## Dependence of the volume per atom of Sr2HfSnO6 (C2/m) on biaxial strain in the (001) plane

This search determines the biaxial strain in the (001) plane that brings the volume per atom of Sr2HfSnO6 (C2/m) to 13.757 Å³ (tolerance 0.030 Å³). Each run is a MACE-MPA-0 calculation in MACE. Runs are available only at -1, 0, +1 and +2 %.

At −1 %, the starting point, the result is 13.595 Å³.

The result so far is too low. Since stretching a crystal usually gives it more volume, the next run uses 0 %, which gives 13.770 Å³.

The value falls inside the tolerance, and the search ends here.